Screening of crystals that contain zinc by effective electron mass

The task is to identify which of 10 crystals that contain zinc reaches an effective electron mass of 0.475 mₑ within 0.010 mₑ. Calculations with r2SCAN+D3(BJ) in the unnamed code treat one candidate at a time.

The following table reports the minimum direct gap of each candidate from earlier calculations.

```
candidate     structure  minimum direct gap (eV)
ZnGeP2            I-42d                     1.59
Zn2Cd4TeS5         P3m1                     0.73
HfZnF6              R-3                     7.39
Sc2ZnO4          spinel                     3.69
ZnGa2CdCu2S6         P1                     0.88
ZnGe2H6          P2_1/c                     3.18
Zn5CdTe5Se         P3m1                     0.93
ScZn3InO6           R3m                     1.87
Zn4Cd4SeS7         P3m1                     1.75
ZnAl3GaCdO8         R3m                     3.59
```

Earlier results for crystals that contain zinc show that those with a larger minimum direct gap mostly have a larger effective electron mass. This guides the choice of candidates. For ZnGeP2, the first candidate, the calculation gives 0.354 mₑ. To raise the value, the next candidate is ZnGe2H6, with a larger minimum direct gap of 3.18 eV. Its result is 0.447 mₑ. From a linear estimate, the target corresponds to a minimum direct gap of about 3.66 eV. The search continues with Sc2ZnO4, whose minimum direct gap of 3.69 eV is nearest, and obtains 0.479 mₑ. This is the crystal that was looked for, and the search ends.